### Looking for the biaxial strain in the (0001) plane that gives Ag3AsO3 (R3c) the wanted volume per atom

We want the volume per atom of Ag3AsO3 (R3c) at 13.91 Å³, within 0.02 Å³, and need the biaxial strain in the (0001) plane that gets us there. Method: MACE-MPA-0+D3(BJ), program: MACE. The available settings are limited to -0.75, 0, +0.75 and +1.5 %, and the answer must be sought among these.

First run at +0.75 %: 14.01 Å³. With the value too high and knowing that stretching a crystal usually gives it more volume, we step over to 0 %. That run gives 13.90 Å³. That is within the tolerance, so the search stops here after two runs. By interpolation between runs, 13.91 Å³ exactly would sit at about +0.068 %.